Selecting from crystals of space group Pmn2_1 that contain sulfur by band gap

This search covers 9 crystals of space group Pmn2_1 that contain sulfur, and the aim is a band gap of 0.92 eV within 0.05 eV. Candidates are calculated one by one with PBE in GPAW 26.7.0. The table below lists the formation energy for each candidate, taken from earlier calculations.

| candidate | formation energy (eV/atom) |
|---|---|
| Ga2SeS | -0.55 |
| CoSbS | -0.36 |
| NbVS5 | -0.61 |
| CdHgSb2S4Cl2 | -0.49 |
| Ta2Nb2TeC2S | -0.29 |
| ZnCd2TeSeS | -0.57 |
| CdHgS2 | -0.42 |
| GaCuS2 | -0.51 |
| TaNbS5 | -0.72 |

In earlier results for crystals of space group Pmn2_1 that contain sulfur, the band gap is mostly smaller where the formation energy is higher. This is used to choose the next candidate. For CdHgS2, the first candidate, the band gap comes out as 0.29 eV. This is too low, so a crystal with a lower formation energy is next: ZnCd2TeSeS, with -0.57 eV/atom. It gives 0.44 eV. Since the result is below the target, the next candidate has a lower formation energy. The choice is TaNbS5 (-0.72 eV/atom), which gives 0.95 eV. Its value matches the target of 0.92 eV within the tolerance, so the search ends here.